**Screening crystals of four elements by shear modulus**

Aim: among 11 crystals of four elements, find one with a shear modulus of 25.6 GPa, within 2.0 GPa. Candidates are calculated one by one with SevenNet-0 in SevenNet 0.13.0. Values of mean nearest-neighbour distance for the candidates come from earlier calculations and are given below.

| candidate | mean nearest-neighbour distance (Å) |
|---|---|
| YScSi2O7 (C2/c) | 1.74 |
| ZnCd3TeSe3 (R3m) | 2.60 |
| CaZnFe4O8 (R3m) | 2.01 |
| MgZnHgTe3 (Cm) | 2.76 |
| Ga2In2AsN3 (Fmm2) | 2.12 |
| GaInAsP (I2_12_12_1) | 2.47 |
| Fe2CoPdB2 (Cm) | 2.09 |
| LaLuCO (R3m) | 2.43 |
| CaYbMg4Bi4 (C2/m) | 3.02 |
| Al3Ga2As4P (R3m) | 2.45 |
| CaInAsO (P6_3mc) | 2.31 |

In earlier results for crystals of four elements, the shear modulus was mostly lower where the mean nearest-neighbour distance was larger. This rule, limited to crystals of four elements, informs the selection.

Starting with Al3Ga2As4P, the result is 32.3 GPa.

Since the value is too high, GaInAsP is chosen for its larger mean nearest-neighbour distance of 2.47 Å. Its result is 25.2 GPa.

This crystal is the one sought. The search is complete after two runs.